For MgZnSe2 (R3m), the pressure that gives a band gap of 3.03 eV, within 0.02 eV, is sought with HSE06@PBE calculations in GPAW. Structures were relaxed beforehand with PBEsol. Only the settings 0, 1.5, 3, 4.5 and 6 GPa are available for runs.

Run one: 3 GPa, with 2.85 eV.

One run cannot tell which way raises the value. A run at 6 GPa gives 3.03 eV. This is within tolerance of the target, 3.03 eV, and the search ends after two runs.